The task is to find the strain along [100] under uniaxial stress at which the uniaxial stress of Mg3ZnO4 (Imm2) reaches 0.7 GPa, within 0.2 GPa. Calculations with MACE-MPA-0 in MACE 0.3.16 answer this. Calculations are available only at -2, -1, +1 and +2 %.

Run 1 is at −1 % and gives −0.8 GPa.

A result that is too low calls for a change of setting. The change is chosen because more stretching needs more tensile stress. +1 % is taken next. It yields 0.7 GPa. This value is close enough to the target. The search is complete.